The target is an elastic constant C33 of 137.15 GPa ± 10.00 GPa. Among 15 crystals of space group P4/mmm that contain silver, candidates are calculated one by one using PBEsol (VASP 6.6.1). Earlier calculations give the formation energy of each candidate:

| candidate | formation energy (eV/atom) |
|---|---|
| Y2GaAg | -0.50 |
| Co2AgW | 0.43 |
| Ag4Cl3F | -0.53 |
| Li2AgN | -0.15 |
| AgIr2W | 0.00 |
| CuAgPt2 | 0.02 |
| Cu2AgRh | 0.11 |
| Cs2YAgCl6 | -1.86 |
| AgRu3 | 0.36 |
| Ag3Au | -0.03 |
| Al3NiAg2 | -0.27 |
| ZnAg | -0.06 |
| Cu2AgIr | 0.17 |
| AgIr3 | 0.21 |
| Ni4CuAgSn2 | -0.14 |

Candidates are ordered using a trend found earlier for crystals of space group P4/mmm that contain silver, in which a higher formation energy mostly goes with a higher elastic constant C33.

Initial candidate: Cs2YAgCl6, with 21.88 GPa. The value falls short of the target. Ag4Cl3F, whose formation energy is higher at -0.53 eV/atom, is calculated next. It gives 85.49 GPa. The last value lies below the target. Moving to a higher formation energy, Al3NiAg2 (-0.27 eV/atom) is calculated, and 134.59 GPa is obtained. With this result, the crystal matching the target of 137.15 GPa is found.